Selecting among crystals that contain aluminium by density

The search covers 13 crystals that contain aluminium for a density of 2.37 g/cm³ ± 0.20 g/cm³. Each candidate is calculated separately with r2SCAN+D3(BJ)-ATM in the unnamed code. Mean atomic mass is already known for each candidate:

| candidate | mean atomic mass (u) |
|---|---|
| TiAl2Ag (P4/mmm) | 52 |
| K2Al2Sb2O7 (P-3m1) | 38 |
| GaAlP2 (P3m1) | 40 |
| LaLuAl2O6 (P4/mmm) | 46 |
| AlCl3 (C2/m) | 33 |
| Sc2AlIn2N5 (R3m) | 42 |
| AlCu2Ag (P-6m2) | 65 |
| AlGa3As2P2 (Cm) | 56 |
| AlGaIn2Sb3As (Cm) | 96 |
| Zr2HfAlN (Cmcm) | 80 |
| AlGaCu2O4 (P-3m1) | 36 |
| AlCu7 (Fm-3m) | 59 |
| Al2InP2N (P3m1) | 41 |

Among crystals that contain aluminium, a higher mean atomic mass has mostly gone with a higher density in earlier results. The search uses this to choose candidates. Candidate one, LaLuAl2O6, yields 7.52 g/cm³. AlCl3 follows, chosen for its lower mean atomic mass of 33 u. Result: 2.48 g/cm³. The target is met within the tolerance, and this crystal ends the search.